At what biaxial strain in the (111) plane does the mean nearest-neighbour distance of Mg3NF3 (Pm-3m) come to 2.1301 Å, give or take 0.0020 Å? This search answers the question with PBE calculations run in SIESTA. Runs are available at -1.2, 0, +1.2 and +2.4 % and at no other settings.

The search opens with a run at 0 %, which gives 2.1436 Å. The value obtained so far is too high. Since stretching a crystal usually moves its atoms apart, the next run uses -1.2 %, which gives 2.1299 Å. This is within the tolerance, so the search is complete. By interpolation, the setting for exactly 2.1301 Å lies at about -1.18 %.